Take InBi (P4/nmm). Which strain along [001] under uniaxial stress gives it a density of 9.122 g/cm³, to within 0.009 g/cm³? We'll find out by running PBE+D3(BJ) in CP2K. We can't pick any setting we like. We can run at -2.4, -1.2, 0, +1.2 and +2.4 %, and only there.

At 0 %, the result is 9.044 g/cm³. That's our starting point. So far the value is too low. We know that stretching a crystal usually lowers its density. So the next setting is -1.2 %. It gives 9.088 g/cm³.

A linear estimate from the last two runs says about -2.1 %. Closest available is -2.4 %. It gives 9.128 g/cm³. That is inside the tolerance. We end the search after three runs.